This search targets a longitudinal speed of sound of 9.44 km/s, within 0.10 km/s, among 16 crystals of space group P4/mmm. Each candidate is calculated separately with MACE-MPA-0 in MACE.

Earlier calculations give the volume per atom of each candidate:

```
candidate,volume per atom (Å³)
InCu6Sn,14.4
Al2Pd9Ge,15.1
TaAlPb2O6,12.7
Fe2PdIr,13.8
Ba2TaOsO6,13.9
NaCuO,15.0
Ba2CaHf3O9,14.5
MgTiAl2O6,9.6
Al6RhIr5,13.6
ZrNiSi2,14.3
V13Ni3,12.9
CuMo,13.9
WMoO6,14.3
HfTiN2,10.8
Nb3W,17.7
Al2Fe6C,11.0
```

Earlier results for crystals of space group P4/mmm show that a larger volume per atom mostly goes with a lower longitudinal speed of sound, which guides the choice of candidates.

Starting with NaCuO, we obtain a longitudinal speed of sound of 5.19 km/s. The result falls short of the target. We turn to MgTiAl2O6, whose volume per atom is smaller at 9.6 Å³, and obtain 9.44 km/s. The search concludes with this crystal, which matches the target.